One candidate at a time, the elastic constant C44 of 9 crystals that contain barium is calculated with PET-OMat-S in UPET 0.3.1 until one comes to 27.10 GPa within 2.00 GPa.

The volume per atom of each candidate, from earlier calculations, is listed below.

```
candidate,structure,volume per atom (Å³)
BaMnO2,R-3m,16.08
BaSrMg4,P6_3mc,32.41
Ba2CaSi6,P-3m1,24.23
BaCoCuAs2,I-4m2,20.79
Ba2CuAuAs2,P-6m2,27.17
BaZrPI,R3m,29.64
BaSrIn4Sb4,P-3m1,36.04
RbBa2PCl2,P-6m2,36.83
Ba2ZrHfO6,P4/mmm,15.01
```

The choice is guided by earlier results for crystals that contain barium: where the volume per atom is larger, the elastic constant C44 is mostly lower.

Candidate one is BaCoCuAs2: 33.32 GPa. The last result is too high, so a crystal with a larger volume per atom comes next: Ba2CaSi6, at 24.23 Å³. It gives 46.47 GPa. The rule of thumb fails for Ba2CaSi6, whose result lies further from the target. The volume per atom is not the only factor. The search goes on. As the value is above the target, BaZrPI is chosen next for its larger volume per atom of 29.64 Å³. It yields 19.34 GPa. Drawing a straight line through the last two points gives a volume per atom of roughly 28.09 Å³. Nearest among the rest is Ba2CuAuAs2 (27.17 Å³), yielding 25.78 GPa. The result is close enough to the target, and the search among crystals stops here.